Here we search for the biaxial strain in the (100) plane that brings the mean nearest-neighbour distance of WMo (Cmmm) to 2.738 Å within 0.002 Å, using EAM in LAMMPS. The available settings are -2, -1, 0, +1 and +2 %, and no others can be used for a run.

The first run, at +2 %, gives 2.762 Å. The value so far is too high. Since stretching a crystal usually moves its atoms apart, the next run uses +1 %, which gives 2.750 Å.

A linear estimate from the last two runs puts the target near 0.0 %. We run at 0 %, the closest available setting, and get 2.739 Å. This matches the target of 2.738 Å within the tolerance, so the search stops after three runs.